# Screening crystals that contain lutetium for a target band gap

Calculations with TPSS in VASP 6.6.1 were made one candidate at a time to find which of 12 crystals that contain lutetium had a band gap of 1.86 eV, with a tolerance of 0.20 eV. The crystal structures had been relaxed beforehand with PBE. Already known for all candidates was the mean atomic mass, as shown in the following table.

```
candidate          mean atomic mass (u)
RbLuTeSe (Pmm2)                     117
LuAu2 (I4/mmm)                      190
LuPb2 (I4/mmm)                      196
LuAl2GaO6 (R3)                       39
Lu2Si2O7 (C2/m)                      47
LuAg2 (I4/mmm)                      130
LuYAl2O6 (P-3m1)                     41
LaLuAl2O6 (R32)                      46
LuPd2 (I4/mmm)                      129
CsLuTeSe (Pmm2)                     129
LuTlTe2 (R-3m)                      159
Lu2VCrO6 (P4/mmm)                    55
```

Earlier results for crystals that contain lutetium had shown that those with a higher mean atomic mass mostly had a smaller band gap, and this guided the choice.

The first candidate was LuYAl2O6, whose band gap came out at 3.65 eV. As the value was above the target, RbLuTeSe was calculated next, having a higher mean atomic mass, 117 u. It gave 1.99 eV. It was thus the crystal that had been looked for, with a result matching the target of 1.86 eV.